The thickness of a film with (110) faces at which InAs (zinc blende) has a mean nearest-neighbour distance of 2.6181 Å (tolerance 0.0007 Å) is determined from a series of PBEsol calculations with GPAW 26.7.0. Calculations are available only at 4.3, 8.6, 12.9 and 17.2 Å.

An initial calculation at 4.3 Å gives 2.5831 Å. The value from the first run, taken at the outermost setting, was too low. This left one side of the range open, and 12.9 Å was tried next, with the result 2.6182 Å. The deviation from the target 2.6181 Å is within the tolerance, so the search stops here.